Which of 13 crystals of space group Imm2 has a minimum direct gap of 0.431 eV, within 0.070 eV? Calculations with rev-vdW-DF2 in VASP answer this, one candidate at a time.

As a starting point, the following table lists the formation energy for each candidate, as known from earlier calculations.

| candidate | formation energy (eV/atom) |
|---|---|
| Mo2SeS3 | -0.946 |
| Sn4SeS3 | -0.553 |
| Ge4SeS3 | -0.319 |
| AlB7N8 | -1.082 |
| Ge3SnSe2S2 | -0.330 |
| WMoTe3S | -0.318 |
| W3MoO8 | -2.075 |
| ZnCdSn2O4 | -1.206 |
| W3MoTe8 | -0.104 |
| Pb4SeS3 | -0.599 |
| VReMo2S8 | -0.992 |
| AlB3PN3 | -0.843 |
| W3MoS8 | -0.988 |

Earlier results for crystals of space group Imm2 show that those with a higher formation energy mostly have a smaller minimum direct gap. This guides the choice among the candidates.

Taking Sn4SeS3 as the first candidate, we obtain a minimum direct gap of 0.508 eV. Being too high, this points towards a higher formation energy. The candidate Ge3SnSe2S2, with a formation energy of -0.330 eV/atom, gives 0.470 eV. This is the crystal that was sought, and the search ends here.